Screening crystals that contain tin for a prescribed effective electron mass

The question to be answered is which of 9 crystals that contain tin has an effective electron mass of 0.192 mₑ, within 0.008 mₑ. The effective electron mass is calculated for one candidate at a time with PBEsol in GPAW. The following values of the band gap are available from earlier calculations.

| candidate | structure | band gap (eV) |
|---|---|---|
| SnPbS4 | I-4 | 0.84 |
| ZrSnS4 | Imma | 0.31 |
| HfSn3O8 | C222 | 2.46 |
| SiSn3Se4S4 | P1 | 1.54 |
| Li2SnCl6 | Fm-3m | 2.16 |
| SiGe2SnO8 | Immm | 1.90 |
| HfSi2SnO8 | I-4m2 | 2.89 |
| HfSiGeSnO8 | P2 | 2.49 |
| ZnAl2SnN4 | Pm | 0.80 |

For crystals that contain tin, earlier results indicate that the effective electron mass is mostly larger where the band gap is larger. This trend is used in choosing the next candidate. The first candidate is HfSn3O8, and its effective electron mass is found to be 0.319 mₑ. The value lies above the target. A candidate with a smaller band gap is therefore needed, and SiSn3Se4S4, with 1.54 eV, is calculated, giving 0.276 mₑ. As the result is too high, ZnAl2SnN4 is taken next, its band gap of 0.80 eV being smaller. The calculation gives 0.166 mₑ. From a linear estimate based on the last two results, the target should be met at a band gap near 0.97 eV. The closest candidate left is SnPbS4, with 0.84 eV, for which 0.214 mₑ is obtained. On the basis of the results obtained and the rule used to guide the search, the required crystal is expected to have a band gap between 0.80 eV and 0.84 eV. None of the candidates not yet calculated falls within this interval. The closest value found is that of SnPbS4, 0.214 mₑ, and the search is therefore ended after four runs.